### Which thickness of a film with (111) faces gives Li2Se (antifluorite) the wanted ionisation energy

At which thickness of a film with (111) faces does Li2Se (antifluorite) have an ionisation energy of 4.81 eV, within 0.01 eV? The calculations below, done with r2SCAN in VASP, answer this. Runs are possible only at 6.9, 10.3, 13.7 and 17.2 Å.

The first setting is 13.7 Å. The result is 4.78 eV.

That is too low, and one run does not show which way to go, so the second run is at 6.9 Å. It gives 4.87 eV.

The target lies between the results at 6.9 Å and 13.7 Å, so the next run is at 10.3 Å, between them. It gives 4.81 eV.

This meets the target of 4.81 eV within the tolerance, and the search stops after three runs.